Here the aim is to adjust the pressure until the mean nearest-neighbour distance of ZnSn2O3 (Cmm2) comes within 0.001 Å of 2.052 Å. Each run is a calculation with r2SCAN+D3(BJ) in VASP. The calculations can be carried out only at the following settings: 0, 3, 6 and 9 GPa.

A first calculation is made at 0 GPa. The result is 2.067 Å.

Our result is too high, and we use what is known to decide the next step. As pressure usually brings the atoms closer together, the appropriate setting is 6 GPa. With it we obtain 2.052 Å.

This is within the tolerance of the target, so the search ends here after two runs.